Among 13 crystals that contain thallium, the one with a band gap of 0.952 eV, within 0.070 eV, is sought. The band gap is calculated with WC in Elk for one candidate at a time. Prior to these calculations, all structures were relaxed with PBEsol. The mean atomic mass of each candidate is already known and is listed in the following table.

| candidate | structure | mean atomic mass (u) |
|---|---|---|
| GaTlTeSe | P4mm | 120 |
| MgZnTl2H6 | Fm-3m | 50 |
| CaTl | CsCl type | 122 |
| MgTl | CsCl type | 114 |
| YTlSe2 | R-3m | 113 |
| NaTlCl2 | P4/mmm | 75 |
| SrTl | CsCl type | 146 |
| NaTlI2 | P4/mmm | 120 |
| RbTlO2 | R-3m | 80 |
| Tl2CdGeTe4 | I-42m | 138 |
| InTlI2 | P4/mmm | 143 |
| Tl3AsS3 | R3m | 112 |
| SrTlHg2 | Heusler | 173 |

For crystals that contain thallium, it is known from earlier results that a higher mean atomic mass is mostly accompanied by a smaller band gap. This trend is used to select the next candidate.

The calculation of SrTl is carried out first and gives 0.000 eV. A lower mean atomic mass is sought in the next candidate because the last result lies below the target. This leads to Tl3AsS3, with 112 u, which gives 0.710 eV. The last result falls short of the target. A candidate with a lower mean atomic mass is therefore calculated: RbTlO2 (80 u), which yields 0.930 eV. The search ends here, since this crystal reaches the target of 0.952 eV within the tolerance after three runs.